For 11 crystals of space group R-3c, the aim is to find one with a minimum direct gap of 3.420 eV (tolerance 0.100 eV). The minimum direct gap was obtained one candidate at a time, using LDA in Quantum ESPRESSO.

Values of mean nearest-neighbour distance known from earlier calculations are listed below for each candidate:

\begin{tabular}{lr}
\hline
candidate & mean nearest-neighbour distance (Å) \\
\hline
Ba3W2O9 & 2.07 \\
MgCO3 & 1.44 \\
LiBiO3 & 1.91 \\
GaBO3 & 1.49 \\
Sr3W2O9 & 2.04 \\
Ga2O3 & 1.91 \\
Sc2O3 & 2.04 \\
AlBO3 & 1.48 \\
Ca3W2O9 & 2.01 \\
ScBO3 & 1.52 \\
Al2O3 & 1.85 \\
\hline
\end{tabular}

Since earlier results for crystals of space group R-3c show that a smaller minimum direct gap is mostly found together with a larger mean nearest-neighbour distance, the candidates were chosen accordingly.

1. A first calculation for GaBO3 yields 4.535 eV.
2. As the result is above the target, ScBO3 was chosen next for its larger mean nearest-neighbour distance (1.52 Å). This gives 4.290 eV.
3. The value is too high. A candidate with a larger mean nearest-neighbour distance, Al2O3 at 1.85 Å, was calculated next and yields 6.341 eV.
4. For Al2O3, the result went the wrong way despite its mean nearest-neighbour distance. Other factors besides mean nearest-neighbour distance clearly play a part, so further candidates are calculated. As the result is above the target, Ba3W2O9 was chosen next for its larger mean nearest-neighbour distance (2.07 Å). This gives 3.461 eV.

This crystal is thus the one that was sought, found after four runs.